Target: an electron affinity of 4.33 eV (tolerance 0.09 eV) among 9 films that contain silicon. I run MS2 in GPAW 26.7.0 on one candidate after another. Structure relaxation was done earlier, with PBEsol. From earlier calculations I already have the band gap of each candidate:

| candidate | crystal structure | film | band gap (eV) |
|---|---|---|---|
| Si2GeC(11-20) | P3m1 | 6.8 Å | 0.276 |
| SiC(11-20) | wurtzite | 9.2 Å, H-capped | 3.194 |
| Si3Ge(11-20) | R3m | 7.8 Å, H-capped | 1.647 |
| SiO2(100) | rutile | 10.5 Å | 5.262 |
| Cs2SiF6(110) | Fm-3m | 6.3 Å | 7.001 |
| SiGe3(11-20) | P3m1 | 5.9 Å, H-capped | 2.361 |
| CsRbSiI5Br(010) | Imm2 | 15.9 Å | 0.767 |
| SiGe(11-20) | R-3m | 7.9 Å, H-capped | 1.578 |
| Si4GeC(11-20) | P3m1 | 3.6 Å | 0.720 |

In earlier results for films that contain silicon, band gaps and electron affinities mostly move in opposite directions, a larger band gap with a smaller electron affinity. That guides which candidate I try.

The first crystal I calculate is SiGe(11-20), with an electron affinity of 3.31 eV.

Since the value is too low, I pick Si4GeC(11-20), whose band gap is smaller at 0.720 eV. Result: 4.39 eV.

That is the one. I stop here.